**Finding a target band gap among crystals that contain antimony**

The aim is to find, among 15 crystals that contain antimony, one with a band gap of 1.0 eV, to within 0.1 eV. Candidates are calculated one after another with r2SCAN+D3(BJ), using the unnamed code. Structural relaxation was done first, with r2SCAN, and the calculations here were run on the resulting structures. The table below gives the known mean atomic mass of each candidate.

| candidate | mean atomic mass (u) |
|---|---|
| In5Sb2P3 (R3m) | 91 |
| AlGaIn2Sb4 (Cm) | 102 |
| Al2GaInSbAs3 (P1) | 73 |
| Ga3In3Sb2As2P2 (Pmm2) | 84 |
| In5Sb2P3 (Imm2) | 91 |
| Ga3InSb2As2 (P3m1) | 90 |
| Ga3SbAsP (Imm2) | 73 |
| Al2GaInSbAs3 (Cm) | 73 |
| Ga5Sb2P3 (R3m) | 69 |
| Sc2NbSbO8 (Cm) | 36 |
| Na3SbS4 (I-43m) | 40 |
| KNa2SbS4 (I-42m) | 42 |
| CuSbS2 (Pnma) | 62 |
| Sr2GaSbO6 (I4/m) | 46 |
| NbIn2SbO8 (Cm) | 48 |

In previous results for crystals that contain antimony, the band gap is mostly smaller when the mean atomic mass is higher. That trend guides which candidate to try. For Na3SbS4, the first candidate, the result is 2.4 eV. The result is too high. We move to a crystal with a higher mean atomic mass, CuSbS2 (62 u), which gives 1.0 eV. Since this lies within the tolerance, the search ends with this crystal.